# Adjusting strain along [010] under uniaxial stress to reach a target volume per atom for HfTi3O8 (C222)

The aim here is to find the strain along [010] under uniaxial stress for which HfTi3O8 (C222) has a volume per atom of 11.989 Å³, to within 0.008 Å³. Calculations were carried out with UPET at the PET-OMAD-S level. Runs are available at -1.2, 0, +1.2 and +2.4 % and at no other settings.

Starting at 0 %, we obtain 11.940 Å³. The value obtained so far is too low. Since stretching a crystal usually gives it more volume, the next run was made at +2.4 %, which gives 12.047 Å³. From the last two runs, a linear estimate puts the target at approximately +1.1 %. At +1.2 %, the closest available setting, the value is 11.993 Å³. This lies within the tolerance, and the search ends here.